The aim was to find the biaxial strain in the (11-20) plane at which the band gap of AlInO3 (R3m) reached 2.19 eV within 0.01 eV. This was determined from PBEsol calculations in VASP. The grid of settings comprised -3, -2, -1 and 0 % only.

The search began at −2 %, where the value was 2.22 eV. Since the value was above the target and one run gave no indication of direction, a second calculation was performed at −3 %, yielding 2.23 eV. The value had moved away from the target, so the search was reversed and continued at −1 %, giving 2.19 eV. This lay close enough to the target of 2.19 eV, and the search stopped after three runs.